This page records a search among 10 crystals that contain aluminium for a minimum direct gap of 1.08 eV (tolerance 0.05 eV). Each candidate was calculated individually with LDA as implemented in SIESTA 5.4.2. The geometries were taken from an earlier relaxation performed with PBE.

The mean atomic mass is available for all candidates and is tabulated here.

```
candidate               mean atomic mass (u)
Al2SbAs (R3m)                          62.66
YAlB2N4 (Pm)                           24.19
Ba4TaNbAl2O12 (I4/mmm)                 53.46
AlGa2P3 (P3m1)                         43.23
Sc3Al2N5 (C2/m)                        25.89
ScAl3B2N6 (P3m1)                       19.30
Al2Ga3InN6 (P-4m2)                     38.50
Sc2AlN3 (P-3m1)                        26.49
ScAlInN3 (I4mm)                        38.13
AlBiO4 (P3_121)                        49.99
```

The selection is guided by earlier results for crystals that contain aluminium: in these, a higher mean atomic mass mostly goes with a smaller minimum direct gap. The first candidate is Al2SbAs, whose minimum direct gap comes out as 0.28 eV. To raise the result, a candidate with a lower mean atomic mass is needed. AlBiO4, at 49.99 u, gives 1.13 eV. This is the crystal that was looked for, and the search concludes after two runs.